Calculations with PBEsol in Quantum ESPRESSO 7.5 were run on one candidate at a time to find which of 12 point defects in crystals that contain ruthenium had a substitution energy of 2.41 eV, within 0.10 eV. Values of change in volume per atom for each candidate, taken from earlier calculations, were as follows.

| candidate | crystal structure | defect | change in volume (%) |
|---|---|---|---|
| YRu2Si2 | I4/mmm | Ge-doped, cell of 25 atoms | 0.62 |
| Ru | fcc | V-doped, cell of 27 atoms | −0.08 |
| IrRuO4 | P-42_1m | Al-doped, cell of 24 atoms | −1.42 |
| BaRuO3 | P6_3/mmc | Sb-doped, cell of 40 atoms | 2.04 |
| NbRuO4 | Cmmm | Cl-doped, cell of 24 atoms | 2.80 |
| Al7CuRu8 | I4/mmm | Zn-doped, cell of 32 atoms | 0.00 |
| RuO2 | P4_2/mnm | Cl-doped, cell of 24 atoms | 3.82 |
| TaAlRu2 | P4/mmm | Ag-doped, cell of 32 atoms | 0.97 |
| LaRu4P12 | Im-3 | Ir-doped, cell of 34 atoms | 0.20 |
| LaRu2P2 | I4/mmm | Cu-doped, cell of 25 atoms | 0.26 |
| Al3Ru2 | I4/mmm | Ge-doped, cell of 25 atoms | 0.04 |
| Ru4Si3Ge | R3 | Mn-doped, cell of 32 atoms | −0.76 |

Candidates were picked using a trend seen in earlier results for point defects in crystals that contain ruthenium, where those with a larger change in volume per atom mostly showed a higher substitution energy.

The first calculation, for Cu-doped LaRu2P2, gave 1.54 eV.

The result was below the target, so the next candidate had a larger change in volume per atom. This was Ag-doped TaAlRu2 (0.97 %), which gave 2.27 eV.

The value was too low. The search moved to a larger change in volume per atom with Cl-doped NbRuO4 (2.80 %), which gave 2.16 eV.

With Cl-doped NbRuO4, the value went the wrong way despite the rule of thumb, so change in volume per atom was not the only factor. The search was continued. Since the last result fell short of the target, Cl-doped RuO2 was tried next, as its change in volume per atom of 3.82 % was larger. It gave 2.40 eV.

With a result within the tolerance around the target of 2.41 eV, this crystal was taken as the match after four runs.